Finding a target band gap among crystals that contain chlorine

Which of 12 crystals that contain chlorine has a band gap of 1.079 eV, within 0.200 eV? To find out, the band gap is calculated with r2SCAN in GPAW 26.7.0 for one candidate at a time.

For each candidate, the formation energy is already known from earlier calculations, and we list it below.

```json
[
  {"candidate": "CsRbPdCl6", "structure": "F-43m", "formation energy (eV/atom)": -1.435},
  {"candidate": "Cs2CdPbBr3Cl3", "structure": "Pmmm", "formation energy (eV/atom)": -1.682},
  {"candidate": "MgCl2", "structure": "Pna2_1", "formation energy (eV/atom)": -2.063},
  {"candidate": "Li2BrCl", "structure": "Imma", "formation energy (eV/atom)": -1.936},
  {"candidate": "RbAuCl3", "structure": "C2/m", "formation energy (eV/atom)": -1.208},
  {"candidate": "MgZn3Cl8", "structure": "Immm", "formation energy (eV/atom)": -1.504},
  {"candidate": "Au5Cl4F", "structure": "I4/mmm", "formation energy (eV/atom)": -0.073},
  {"candidate": "InCdS2Cl", "structure": "P2/m", "formation energy (eV/atom)": -0.774},
  {"candidate": "Cs2NaLaCl6", "structure": "P4/mmm", "formation energy (eV/atom)": -2.429},
  {"candidate": "V4AsC2Cl", "structure": "P-6m2", "formation energy (eV/atom)": -0.636},
  {"candidate": "CsNaCl2", "structure": "R-3m", "formation energy (eV/atom)": -2.109},
  {"candidate": "Ca6As3Br2Cl", "structure": "P31m", "formation energy (eV/atom)": -1.830}
]
```

Among crystals that contain chlorine, a higher formation energy mostly goes with a smaller band gap, as earlier results show. This tells us which candidates to try first.

For Cs2CdPbBr3Cl3, the first candidate, the calculation yields 1.481 eV.

Since the value is too high, we choose MgZn3Cl8, which has a higher formation energy of -1.504 eV/atom. The calculation yields 3.704 eV.

Contrary to the rule of thumb, MgZn3Cl8 takes us further from the target. The formation energy evidently does not decide the matter alone, and we continue. We are above the target, so a crystal with a higher formation energy comes next. For V4AsC2Cl, with -0.636 eV/atom, the value is 0.000 eV.

A straight line through the last two results puts the target at a formation energy of about -0.889 eV/atom. Of the candidates left, InCdS2Cl comes nearest, at -0.774 eV/atom, and it gives 1.086 eV.

The result agrees with the target within the tolerance, so the search ends with this crystal.